We search 9 films with (010) faces that contain oxygen for an electron affinity of 4.246 eV, within 0.100 eV. Candidates are calculated one by one with HSE06 in VASP 6.6.1. Before these calculations, each structure was relaxed with r2SCAN.

The table below shows the band gap of each candidate, as found in earlier calculations.

| candidate | crystal structure | film | band gap (eV) |
|---|---|---|---|
| TaVO5(010) | P2_1/m | 7.4 Å | 3.1 |
| TaInO4(010) | P2/c | 11.6 Å | 4.8 |
| V2CdO6(010) | C2/m | 5.4 Å | 4.2 |
| MgSc2GeO6(010) | P2_1/c | 5.3 Å | 4.9 |
| ScOF(010) | P2_1/c | 5.1 Å | 3.5 |
| MgCd3O4(010) | Amm2 | 12.9 Å | 1.7 |
| ThTi2O6(010) | C2/m | 7.6 Å | 4.8 |
| Ag2PdO2(010) | Immm | 4.5 Å | 0.4 |
| Mg5ZnO6(010) | Cmmm | 12.7 Å | 3.9 |

Earlier results for films with (010) faces that contain oxygen link the two properties: a larger band gap usually means a smaller electron affinity. We use this to choose.

The first calculation, for ScOF(010), gives an electron affinity of 1.183 eV. That is too low. So we take a crystal with a smaller band gap: Ag2PdO2(010), at 0.4 eV. It gives 5.121 eV. This lies above the target. We move to a larger band gap and pick MgCd3O4(010) (1.7 eV). It gives 4.613 eV. With a straight line through the last two results, we expect the target near a band gap of 2.6 eV. We take TaVO5(010) (3.1 eV) and get 4.590 eV. This search found nothing. The target was 4.246 eV. Read with the search rule, the results so far put the band gap of the wanted crystal between 3.1 eV and 3.5 eV. No remaining candidate has a band gap in that range. The nearest result was 4.590 eV, for TaVO5(010).